Which of the crystals of two elements has the required volume per atom

This search covers 9 crystals of two elements. The goal is a volume per atom of 16.443 Å³ within 0.800 Å³, and candidates are calculated one after another using SevenNet-0+D3(BJ) in SevenNet.

The mean atomic mass is already known for every candidate and is listed below.

| candidate | structure | mean atomic mass (u) |
|---|---|---|
| InAs | wurtzite | 95 |
| CO2 | Pbcn | 15 |
| ZnSe | P6_3mc | 72 |
| BeO | P4_2/mnm | 13 |
| ZrS3 | P2_1/m | 47 |
| HgCl | I4/mmm | 118 |
| CaF2 | fluorite | 26 |
| CdTe | wurtzite | 120 |
| Si3N4 | Fd-3m | 20 |

We rely on a trend seen earlier for crystals of two elements: where the mean atomic mass is higher, the volume per atom is mostly larger as well. This helps decide which candidate comes next.

First up is Si3N4, with a calculated volume per atom of 8.303 Å³. Since the value is too low, the next choice is ZrS3, whose mean atomic mass of 47 u is higher. It yields 20.006 Å³. Too high. We move to a crystal with a lower mean atomic mass, namely CaF2 (26 u), which gives 13.671 Å³. The search ends without a result. Its guiding rule points to a mean atomic mass in the range 26 u to 47 u, but the list of untried candidates contains nothing in that range. For reference, the closest value obtained was 13.671 Å³, for CaF2.